# A target volume per atom among crystals of space group P-6m2 that contain silicon

The aim is to find, among 13 crystals of space group P-6m2 that contain silicon, one with a volume per atom of 11.41 Å³, to within 0.20 Å³. The volume per atom is calculated with PBEsol in Quantum ESPRESSO, one candidate at a time.

The table gives the known mean atomic mass for every candidate.

```
candidate    mean atomic mass (u)
Pd4SiGe                      87.7
ZrCo6Si3Ge3                  57.5
Pt4SiGe                     146.8
Mn2SiSn                      64.2
CdSiN2                       42.1
TiCo6Si2Ge4                  57.6
Ru2SiSn                      87.2
V2SiS2N2                     31.7
CuSi3                        37.0
Co3Si2                       46.6
Ti6AlSiC4                    32.5
Ti12In2SiSn                  59.4
Co8SiGe3                     59.8
```

Among crystals of space group P-6m2 that contain silicon, a higher mean atomic mass has mostly gone with a larger volume per atom in earlier results. The choice follows this.

The first candidate is Ti12In2SiSn, with a volume per atom of 16.85 Å³. As the value is above the target, V2SiS2N2 is chosen next for its lower mean atomic mass of 31.7 u. It yields 11.34 Å³. The search ends with this crystal, which meets the target after two runs.